To find where the minimum direct gap of AgGaS2 (I-42d) equals 1.709 eV within 0.040 eV, we vary the thickness of a film with (110) faces and calculate each setting with PW91 in GPAW. A relaxation with PBE provides the crystal structures used here. We compute this quantity only at 4.1, 6.1, 8.2 and 10.2 Å.

At 6.1 Å, the calculation yields 1.975 eV.

This lies above the target, and one point cannot show how the value changes, so a second run follows at 10.2 Å. It gives 1.594 eV.

With the target between the values at 6.1 Å and 10.2 Å, the next run goes to 8.2 Å. It yields 1.702 eV.

With this value inside the tolerance around the target of 1.709 eV, the search concludes.